# Selecting crystals of space group I-42d by volume per atom

Among 15 crystals of space group I-42d, the one sought has a volume per atom of 22.1 Å³, allowing 0.6 Å³. Its volume per atom is obtained candidate by candidate with PBE+U in VASP 6.6.1.

For every candidate the mean atomic mass is already available:

| candidate | mean atomic mass (u) |
|---|---|
| Rb5Mn2FeO6 | 49 |
| NiSb2F12 | 35 |
| Pr2EuSe4 | 107 |
| Rb5Fe2NiO6 | 50 |
| Rb5Mn3O6 | 49 |
| K5Mn2FeO6 | 33 |
| EuY2S4 | 65 |
| Sm2EuSe4 | 110 |
| V2CdF12 | 29 |
| La2EuTe4 | 134 |
| Rb5CrFe2O6 | 49 |
| Eu4SnSb2 | 139 |
| Rb5FeNi2O6 | 50 |
| Cs5Mn2FeO6 | 66 |
| K5Fe3O6 | 33 |

The choice is guided by earlier results for crystals of space group I-42d: those with a higher mean atomic mass mostly have a larger volume per atom. Starting with Pr2EuSe4 gives 26.7 Å³. With the result too high, Cs5Mn2FeO6 is chosen for its lower mean atomic mass of 66 u. It returns 24.4 Å³. Since the result exceeds the target, Rb5Fe2NiO6 follows, its mean atomic mass being lower at 50 u. The result is 20.4 Å³. With the result too low, EuY2S4 is chosen for its higher mean atomic mass of 65 u. It returns 21.9 Å³. After four runs, EuY2S4 is found to meet the target with a result of 21.9 Å³.